Among 11 crystals that contain iron, one with a volume per atom of 12.8 Å³ within 0.1 Å³ is sought. Candidates are calculated one after another using PET-OMat-S in UPET.

For each candidate, the mean atomic mass is available in advance:

\begin{tabular}{lr}
\hline
candidate & mean atomic mass (u) \\
\hline
FeNiP (P-62m) & 49 \\
TiFeCoPt (P4mm) & 89 \\
FeRuBi2O6 (Pmm2) & 67 \\
FePdSi2 (P2\_1) & 55 \\
MnFe6Co (I4/mmm) & 56 \\
Mn2Fe (P-3m1) & 55 \\
FePt2 (I4/mmm) & 149 \\
Mn2FeCo (F-43m) & 56 \\
Fe3Co5B4 (Amm2) & 42 \\
LuFeTe3 (cubic perovskite) & 123 \\
Fe2CoPd (Pmmm) & 69 \\
\hline
\end{tabular}

In earlier work on crystals that contain iron, crystals with a higher mean atomic mass were mostly found to have a larger volume per atom. The search uses this tendency to select candidates. For the first candidate, TiFeCoPt, the calculation gives 13.6 Å³. This is too high, so a crystal with a lower mean atomic mass is taken next: Fe2CoPd, whose mean atomic mass is 69 u. It gives 12.8 Å³. This crystal thus meets the target of 12.8 Å³ within the tolerance and ends the search after two runs.